The volume per atom of Si3GeSnC3 (Pmm2) depends on the strain along [100] under uniaxial stress, and PBE runs in GPAW are used to find where it reaches 14.08 Å³, within 0.02 Å³. Calculations can be performed at -3, -1.5, 0, +1.5 and +3 % only.

The initial run is made at 0 % and gives 13.86 Å³.

It is known that stretching a crystal usually gives it more volume. As the value so far is too low, +1.5 % is the appropriate next setting. It yields 13.96 Å³.

The linear estimate from the last two runs is about +3.3 %. The run at +3 %, the closest available setting, gives 14.09 Å³.

This is within the tolerance of the target, and the search ends after three runs.